Calculations with PBEsol (Quantum ESPRESSO) are used to find the biaxial strain in the (001) plane that brings the bulk modulus of SiO2 (rutile) to 368.3 GPa, within 4.0 GPa. Calculations are available only at the following settings: -3, -2, -1 and 0 %.

An initial run at 0 % gives 294.9 GPa. An extreme setting was tried first. Its result was too low, which leaves only the settings on one side of it. Of these, -2 % is run next and gives 345.0 GPa. From a straight line through the last two runs, the target lies at about -2.9 %. The run at -3 %, the closest available setting, gives 369.4 GPa. This agrees with the target within the tolerance. The search ends after three runs.